Here we search among 15 crystals that contain lithium for a maximum zone-centre phonon frequency without LO shift of 734.2 cm⁻¹. A result within 20.0 cm⁻¹ counts as a match. We calculate the candidates one after another with PBEsol in the unnamed code.

The following table gives one value per candidate: its mean nearest-neighbour distance, as found in earlier calculations.

```
candidate           mean nearest-neighbour distance (Å)
LiGaSiSe4 (I-4)                                    2.34
LiAuGe (P6_3/mmc)                                  2.66
LiNbO2 (P6_3/mmc)                                  2.11
Li3Bi (Fm-3m)                                      2.88
CaLiP (P-62m)                                      2.74
Li2SiPb (P6_3/mmc)                                 2.80
Li2WSiO6 (P4/m)                                    1.91
LiScO2 (P6_3/mmc)                                  1.85
Li2NbSbO6 (R-3)                                    1.97
LiCuO (Cmme)                                       1.82
Ca2LiRuO6 (I4/m)                                   1.99
LiTa2Mo (Heusler)                                  2.74
Li2NbVO6 (R-3)                                     1.90
Li6ZnAg (R-3m)                                     2.75
LiYO2 (P6_3/mmc)                                   1.90
```

When we choose among the candidates, a pattern from earlier results helps. In crystals that contain lithium, those with a larger mean nearest-neighbour distance mostly have a lower maximum zone-centre phonon frequency without LO shift.

1. First we take Li6ZnAg, for which the maximum zone-centre phonon frequency without LO shift is 370.5 cm⁻¹.
2. Too low. So the next pick has a smaller mean nearest-neighbour distance. LiNbO2, with 2.11 Å, gives 704.0 cm⁻¹.
3. A straight line through the last two results puts the target at a mean nearest-neighbour distance of about 2.05 Å. Of the candidates left, Ca2LiRuO6 comes nearest, with 1.99 Å, and it gives 737.0 cm⁻¹.

We can stop here: this crystal meets the target of 734.2 cm⁻¹.